## A survey of films that contain hafnium for a chosen density of states near the Fermi level

Calculations with GPAW at the PBEsol level are applied to 10 films that contain hafnium, one at a time, to find a crystal whose density of states near the Fermi level is 0.64 states/eV per atom within 0.03 states/eV per atom.

Earlier calculations provide the mean nearest-neighbour distance for every candidate, as summarised below.

| candidate | crystal structure | film | mean nearest-neighbour distance (Å) |
|---|---|---|---|
| Hf3Ti2C5(001) | – | 12 Å, Ti at the surface | 2.188 |
| Hf2Ag(001) | I4/mmm | 17.7 Å | 2.956 |
| Hf4NiP(101) | P4/mcc | 6.0 Å | 2.605 |
| Hf3Co2Ge3(001) | Cmcm | 6.6 Å | 2.496 |
| HfTaO4(101) | P4/mmm | 5.8 Å | 2.105 |
| Hf2GaSi(100) | Pmn2_1 | 5.6 Å | 2.613 |
| HfSi2(100) | Fddd | 5.0 Å | 2.508 |
| HfCo2Si(110) | P4/mmm | 7.9 Å | 2.423 |
| HfSi(001) | Pnma | 10.4 Å | 2.548 |
| Zr2Hf3C5(010) | Immm | 9.3 Å | 2.267 |

Among films that contain hafnium, earlier results indicate that a larger mean nearest-neighbour distance mostly goes together with a higher density of states near the Fermi level, which served as a guide in selecting the next candidate.

The search starts with Hf3Co2Ge3(001), for which the calculation gives 0.97 states/eV per atom. As the result exceeds the target, the search turns to a crystal with a smaller mean nearest-neighbour distance, namely Zr2Hf3C5(010) (2.267 Å), and obtains 0.16 states/eV per atom. The linear estimate points to a mean nearest-neighbour distance of about 2.403 Å, and among the crystals still available HfCo2Si(110), at 2.423 Å, lies closest. It gives 0.65 states/eV per atom. As this result meets the target within the tolerance, this crystal is the one being looked for, and the search was complete after three runs.